A worked search: density across crystals of two elements

The task is to find which of 10 crystals of two elements has a density of 10.0 g/cm³, within 0.3 g/cm³. We shall calculate the density with PBE+D3(BJ) in VASP, taking one candidate after another. We can make use of the mean atomic mass, which is known for every candidate and given in this table.

| candidate | structure | mean atomic mass (u) |
|---|---|---|
| WTe2 | P6_3/mmc | 146.35 |
| NbTe2 | CdI2 type | 116.04 |
| CO2 | I-42d | 14.67 |
| PbSe | rock salt | 143.09 |
| MgC2 | P4_2/mnm | 16.11 |
| BiP | P4/nmm | 119.98 |
| ScRu3 | Cu3Au type | 87.04 |
| Sb2Se3 | Pnma | 96.09 |
| YS | rock salt | 60.48 |
| BBi | Fmm2 | 109.89 |

For crystals of two elements, earlier results suggest that the density is mostly higher where the mean atomic mass is higher. This is our guide in choosing the next candidate.

The first candidate is MgC2. Its density comes out as 2.1 g/cm³. The result is below the target, so the next candidate should have a higher mean atomic mass. We choose WTe2, with 146.35 u, and get 10.0 g/cm³. This is within the tolerance, so this crystal is the one we were looking for.